The runs below seek the pressure at which NbC (rock salt) has a volume per atom of 11.072 Å³, within 0.020 Å³. All of them were carried out with PET-MAD-S 1.6 in UPET 0.3.1. Calculations in this data set can be run only at 0, 1.5, 3 and 6 GPa, and no intermediate settings are available.

The first run, at 0 GPa, gives 11.392 Å³. The value so far was too high, and since pressure lowers the volume per atom, the search moved to 3 GPa, which gave 11.223 Å³. Drawing a straight line through the two most recent results puts the target at about 5.7 GPa. The closest setting that can be used is 6 GPa, which gives 11.061 Å³. As this lies within the tolerance of the target, the search ended at this point.